The task was to find the strain along [11-20] under uniaxial stress that brought the volume per atom of InSe (P6_3/mmc) to 29.61 Å³, within 0.01 Å³. Calculations were done with r2SCAN+D3(BJ) in the unnamed code. Only the settings -1, -0.5, 0, +0.5 and +1 % were accessible to the calculations.

We started at +1 %, which gave 29.81 Å³.

The result so far was too high. It is known that stretching a crystal usually gives it more volume, so +0.5 % was chosen next and gave 29.75 Å³.

A straight line through the last two runs reached the target at about -0.67 %. The nearest available setting was -0.5 %, which gave 29.61 Å³.

At -0.5 %, with 29.61 Å³, the target of 29.61 Å³ was met. The search took three runs.